This search looks for the pressure at which the volume per atom of Al2SbP (P4/mmm) comes to 19.589 Å³, within 0.070 Å³, using PBEsol in GPAW. The available runs cover 0, 1.5, 3 and 6 GPa and no other settings.

We start at 0 GPa and obtain 19.715 Å³. The current result is too high, and pressure lowers the volume per atom. The next run therefore uses 3 GPa and yields 19.052 Å³.

Between 0 GPa and 3 GPa the result crosses the target, so we run at 1.5 GPa and get 19.369 Å³. The search ends without a match. 0 GPa and 1.5 GPa are adjacent settings whose results enclose the target of 19.589 Å³, but neither lies within the tolerance. The best result comes from 0 GPa, which gives 19.715 Å³. Interpolating linearly, the target corresponds to about 0.5 GPa.